Candidates from crystals that contain scandium with a prescribed minimum direct gap

Which of 11 crystals that contain scandium has a minimum direct gap of 3.090 eV within 0.100 eV? To answer this, candidates were calculated one after another using PBE as implemented in the unnamed plane-wave code.

For reference, the values of mean nearest-neighbour distance obtained in earlier calculations are summarised below for all candidates.

| candidate | structure | mean nearest-neighbour distance (Å) |
|---|---|---|
| Sc4InN5 | I4/mmm | 2.239 |
| YScGaN3 | C2/c | 2.194 |
| Sc4InN5 | R-3m | 2.264 |
| Sc2O3 | Ia-3 | 2.100 |
| Y2Sc3GaN6 | R3 | 2.096 |
| Y2ScAlN4 | P-42m | 2.069 |
| ScTaO4 | P2/c | 1.965 |
| KScHf2O6 | C2/m | 2.073 |
| La2ScAlO6 | P4/mmm | 2.089 |
| ScAlSi2O7 | C2 | 1.705 |
| Sc2AlGaO6 | R3 | 1.952 |

For crystals that contain scandium, earlier calculations indicate that the minimum direct gap is mostly smaller where the mean nearest-neighbour distance is larger. This relation informed the order in which candidates were examined.

1. The first candidate is Sc4InN5 (I4/mmm), for which the minimum direct gap comes out at 0.255 eV.
2. The value lies below the target. The next candidate, ScTaO4, has a smaller mean nearest-neighbour distance of 1.965 Å and yields 4.087 eV.
3. The last two results, connected by a straight line, point to a mean nearest-neighbour distance of around 2.036 Å. Of those remaining, Y2ScAlN4 lies nearest at 2.069 Å and yields 0.899 eV.

Although the rule guiding the search, combined with the results of three runs, indicates that the desired crystal should have a mean nearest-neighbour distance of between 1.965 Å and 2.069 Å, none of the candidates still to be tried lies in that range, and the search therefore ends here. The value closest to the target of 3.090 eV was 4.087 eV, for ScTaO4.